The question here is which of 11 crystals that contain indium has a bulk modulus of 85 GPa, to within 3 GPa. I calculated the bulk modulus of the candidates one after another with MACE-MPA-0, using MACE. Table 1 lists the formation energy of each candidate, taken from earlier calculations.

| candidate | structure | formation energy (eV/atom) |
|---|---|---|
| Al2GaIn2As2P3 | Pm | −0.375 |
| In8As4P3N | R3m | −0.138 |
| Ga4InSb5 | I-4 | −0.150 |
| Hf2InN | P6_3/mmc | −1.037 |
| Ba3In2O6 | I4/mmm | −2.274 |
| AlIn3As3N | P3m1 | −0.113 |
| AlIn5Pt3 | P3m1 | −0.526 |
| AlGa4In3Sb8 | Cm | −0.139 |
| AlGaIn2O4 | P-31m | −1.857 |
| In4Sb3As | P-43m | −0.141 |
| ZnIn4CdO8 | F-43m | −1.631 |

Within crystals that contain indium, earlier calculations show that the bulk modulus mostly moves against the formation energy, such that a higher formation energy means a lower bulk modulus. The search followed this trend.

My first calculation was for In8As4P3N, giving 60 GPa. Since the result is below the target, the next candidate was AlIn5Pt3, with a lower formation energy of −0.526 eV/atom. This gave 85 GPa. The crystal thus meets the criterion, and the search was complete after two runs.